We have been working through 9 crystals of space group P4/nbm to find one with a band gap of 4.218 eV, within 0.100 eV, by calculating the band gap of each candidate in turn with PBEsol in the unnamed plane-wave code. Earlier calculations have already given the formation energy for every candidate, and these values are collected in the following table.

| candidate | formation energy (eV/atom) |
|---|---|
| ZrSiO4 | −3.11 |
| LaScAl2O6 | −3.25 |
| NiPdB | −0.20 |
| YTaO4 | −3.32 |
| CsErSe4 | −1.15 |
| YNbO4 | −3.24 |
| LaTiAl2O6 | −2.95 |
| ZrGeO4 | −2.61 |
| BiVO4 | −1.96 |

Earlier results for crystals of space group P4/nbm show that those with a higher formation energy mostly have a smaller band gap, and this was used to guide the choice of candidates.

1. Our starting point was LaTiAl2O6, for which the calculation gave 0.000 eV.
2. That was lower than wanted, so the search continued with YTaO4, which has a lower formation energy at −3.32 eV/atom. Its result was 4.201 eV.

This is the crystal that was sought, so the search ended here after two runs.